To find a density of states near the Fermi level of 0.066 states/eV per atom, within 0.009 states/eV per atom, among 8 crystals that contain selenium, we calculate the density of states near the Fermi level of single candidates in turn, with OFR2 in VASP. Before these calculations, the structures were relaxed with a different method, r2SCAN. The following table gives the mean atomic mass of all candidates, known before the search begins.

| candidate | mean atomic mass (u) |
|---|---|
| HgPb2Te2Se (I4/mmm) | 158 |
| CuGeSbSe (R3m) | 84 |
| Ba2Fe2Se2OF2 (I4/mmm) | 66 |
| CdPb2Te2Se (I4/mmm) | 143 |
| Ba2Fe2H2Se2O (I4/mmm) | 62 |
| CuGeAsSe (R3m) | 73 |
| CuGeBiSe (R3m) | 106 |
| InAgSe2 (R-3m) | 95 |

To choose the next candidate, we use a trend seen in earlier results for crystals that contain selenium: where the mean atomic mass is higher, the density of states near the Fermi level is mostly lower. The search opens with CuGeSbSe. Its density of states near the Fermi level is 0.119 states/eV per atom. The value lies above the target. Moving to a higher mean atomic mass, we calculate CuGeBiSe, whose mean atomic mass is 106 u, and get 0.123 states/eV per atom. Contrary to the rule of thumb, CuGeBiSe took us further from the target. The mean atomic mass is evidently not the only factor, so we carry on. Since we are above the target, we choose a crystal with a higher mean atomic mass. CdPb2Te2Se, at 143 u, gives 0.072 states/eV per atom. The search is finished, since this crystal comes close enough to 0.066 states/eV per atom. It took three runs.